This search looked for the biaxial strain in the (001) plane that gave Ge (diamond) a longitudinal speed of sound of 5.17 km/s, within 0.01 km/s. The longitudinal speed of sound was calculated with PBEsol, using Quantum ESPRESSO. The only settings at which runs could be carried out were -3.6, -2.4, -1.2 and 0 %.

The first setting tried was 0 %, and the result was 5.00 km/s. With the first result too low at the outermost setting, only one direction was left to search. I then ran -1.2 %, and it gave 5.08 km/s. A linear estimate from the last two runs put the target at about -2.5 %. The closest setting available was -2.4 %, and the run there gave 5.14 km/s. The last step had not gone far enough, although the direction was correct. The next run, at -3.6 %, gave 5.17 km/s. This met the target of 5.17 km/s within the tolerance, so the search was complete.